The task is to find, among 8 crystals of space group R-3, a crystal whose band gap is 1.39 eV. A deviation of 0.10 eV is allowed. The calculations use WC in FLEUR, one crystal after another. The atomic positions and cells had already been relaxed with PBEsol.

We start from the mean atomic mass, which is known for all candidates:

<table>
<tr><th>candidate</th><th>mean atomic mass (u)</th></tr>
<tr><td>ZnSnO3</td><td>46.42</td></tr>
<tr><td>Li8HfO6</td><td>22.00</td></tr>
<tr><td>YAlO3</td><td>32.78</td></tr>
<tr><td>TiZnO3</td><td>32.25</td></tr>
<tr><td>Li8ZrO6</td><td>16.18</td></tr>
<tr><td>NaBiO3</td><td>55.99</td></tr>
<tr><td>La2ScAlO6</td><td>44.58</td></tr>
<tr><td>Li8TiO6</td><td>13.29</td></tr>
</table>

Earlier results for crystals of space group R-3 show that those with a higher mean atomic mass mostly have a smaller band gap. We use this to choose the next candidate. For TiZnO3, the first candidate, we get 3.05 eV. The result lies above the target. So we turn to ZnSnO3, which has a higher mean atomic mass of 46.42 u. Its value is 1.40 eV. This is the crystal sought. We found it after two runs.